### Ba2ZrTiO6 (P4/mmm): setting the band gap by biaxial strain in the (110) plane

The question is which biaxial strain in the (110) plane brings the band gap of Ba2ZrTiO6 (P4/mmm) to 3.68 eV, within 0.01 eV. Calculations with GLLB-SC in GPAW 26.7.0 answer it. All crystal structures come from an earlier relaxation with PBE. The available settings are -2, -1, 0, +1 and +2 %. No others can be run.

At 0 %, the first result is 3.74 eV. That is too high. The direction is not yet clear, so a second run follows at +1 %. It gives 3.68 eV. The result lies within the tolerance. No further runs are needed.